**A search over biaxial strain in its plane for a target electron affinity of MoO3 (single layer)**

The question here is which biaxial strain in its plane gives MoO3 (single layer) an electron affinity of 6.946 eV, within 0.020 eV. We calculate the electron affinity with PBEsol, using ABINIT. Our runs are limited to the settings -1.2, 0, +1.2 and +2.4 %.

At 0 %, our first run yields 6.805 eV. The value lies below the target. Since a single run does not tell us the direction, we try +2.4 % next and obtain 6.607 eV. The last two runs suggest, by a straight line, that the target lies at about -1.7 %. We therefore run at -1.2 %, the closest available choice, and get 6.948 eV. This meets the target of 6.946 eV within the tolerance, and the search finishes after three runs.